**TaAlO4 (P-4m2): pressure required for a target lattice parameter c**

Calculations with PBEsol in GPAW 26.7.0 serve to find the pressure at which the lattice parameter c of TaAlO4 (P-4m2) equals 5.091 Å within 0.004 Å. No settings other than 0, 1.5, 3, 4.5 and 6 GPa were accessible to the calculations.

The initial run at 0 GPa yields 5.109 Å.

The value so far is too high. Since pressure usually shortens the lattice parameters, the next setting is 1.5 GPa, which gives 5.089 Å. This lies within the tolerance, and the search ends after two runs.